For TaVSi2 (Pmmm), we vary the pressure until the lattice parameter c matches 4.2491 Å within 0.0100 Å. All runs use PBE in CP2K 2026.2. The available settings are limited to 0, 5, 10 and 20 GPa.

Our starting point is 0 GPa, with a result of 4.4653 Å. We know that pressure usually shortens the lattice parameters. As the present value is too high, the search continues with 5 GPa and obtains 4.4030 Å.

From a straight line through the two most recent runs, the target lies at roughly 17.4 GPa. At 20 GPa, the closest available setting, we find 4.2546 Å. This lies within the tolerance of the target, and the search ends here.